# Which strain along [0001] under uniaxial stress brings PbClF (P6_3/mmc) to the target density?

This part looks for the strain along [0001] under uniaxial stress that gives PbClF (P6_3/mmc) a density of 6.835 g/cm³, within 0.004 g/cm³. All runs use PET-MAD-S 1.6 in UPET. The workflow supports runs at -1, -0.5, 0, +0.5 and +1 % and at no other settings.

The starting point is 0 %, with a result of 6.816 g/cm³.

So far the result is too low. We know that stretching a crystal usually lowers its density, and that points the search toward -1 %. The run with -1 % gave 6.859 g/cm³.

Following a straight line through the last two runs, the target falls at about -0.44 %. So the next run is at -0.5 %, the nearest available setting, giving 6.837 g/cm³.

This meets the target of 6.835 g/cm³ within the tolerance, so no further runs are needed.